## Adjusting biaxial strain in the (0001) plane to reach a target band gap in Li8HfO6 (R-3)

This search looks for the biaxial strain in the (0001) plane that brings the band gap of Li8HfO6 (R-3) to 5.455 eV within 0.005 eV. All runs use PBEsol in Quantum ESPRESSO. Runs are possible only at the following settings: -0.8, 0, +0.8 and +1.6 %.

Starting at 0 %, the calculation gives 5.492 eV. Next comes +1.6 %, because the value is too high and one run alone does not tell which way to go. This gives 5.425 eV. From the last two runs, a straight line puts the target at about +0.88 %. Closest to that is +0.8 %, with a result of 5.458 eV. The search is complete after three runs, since the value meets the tolerance.